For CaHoPd2 (Heusler), the biaxial strain in the (001) plane that gives a volume per atom of 21.39 Å³, within 0.07 Å³, is sought here with PET-OMat-S in UPET 0.3.1. Calculations can be carried out only at the following settings: -1.5, 0, +1.5 and +3 %.

The search starts at −1.5 %, which gives 21.21 Å³. At this stage the value is too low. Given that stretching a crystal usually gives it more volume, +1.5 % is the setting to try next, and it gives 21.89 Å³. With the target between the values at −1.5 % and +1.5 %, the next setting is 0 %, in between. The result is 21.54 Å³. None of the available settings gives a result within the tolerance. The target of 21.39 Å³ falls between the results of the neighbouring settings −1.5 % and 0 %. 0 % is the closer of the two, with 21.54 Å³, and a straight line between both results meets the target at about −0.7 %.